This section determines the biaxial strain in the (001) plane at which the minimum direct gap of Y2SiGeO7 (Cm) reaches 4.560 eV, within 0.010 eV. The answer is obtained from PBEsol calculations in Quantum ESPRESSO. The available runs are restricted to the settings -1, 0, +1 and +2 %.

Starting at +1 %, the calculation returns 4.399 eV. The value is too low, but one run alone does not indicate the direction of change, so a second run follows at 0 %, giving 4.483 eV.

The last two results, joined by a straight line, reach the target at roughly −0.9 %. At −1 %, the nearest available setting, the result is 4.554 eV. The result agrees with the target of 4.560 eV within the tolerance, so no further run is needed.